Goal: pick, from 9 crystals of two elements, a crystal with an effective hole mass of 0.20 mₑ within 0.03 mₑ. The effective hole mass comes from GLLB-SC runs in GPAW 26.7.0, one candidate at a time. Before these runs, r2SCAN relaxes each crystal structure. For each candidate, the minimum direct gap is known from earlier calculations and appears in the following table.

\begin{tabular}{lr}
\hline
candidate & minimum direct gap (eV) \\
\hline
AlSb (wurtzite) & 1.905 \\
CuBr (zinc blende) & 2.144 \\
AlP (zinc blende) & 4.735 \\
BeTe (zinc blende) & 4.930 \\
SiSe2 (P6\_222) & 2.043 \\
K3Bi (Fm-3m) & 1.856 \\
KBr (rock salt) & 8.483 \\
SnC (P6\_3mc) & 1.243 \\
Si5Ge (Pmma) & 1.115 \\
\hline
\end{tabular}

Among crystals of two elements, those with a larger minimum direct gap mostly have a larger effective hole mass, according to earlier results. We use this to choose the next candidate. Starting with KBr, we obtain 1.73 mₑ. Above target. Next comes Si5Ge, with a smaller minimum direct gap (1.115 eV), and the result is 0.22 mₑ. This crystal satisfies the target of 0.20 mₑ within the tolerance, and the search closes after two runs.